At which share of P replaced by As does InP (zinc blende) reach a band gap of 0.9 eV, within 0.1 eV? We settle this with PBEsol0 calculations done in PySCF. The crystal structures were relaxed beforehand with r2SCAN, a different method from the one used for these values. We can run the calculation at 0, 25, 50 and 75 %, but not at settings between these values.

At 25 %, the starting point, the result is 1.5 eV.

Too high, and with one run we do not know in which direction to change the setting. The second run, at 75 %, gives 0.9 eV. The value is within the tolerance, and we stopped the search at this point, after two runs in total.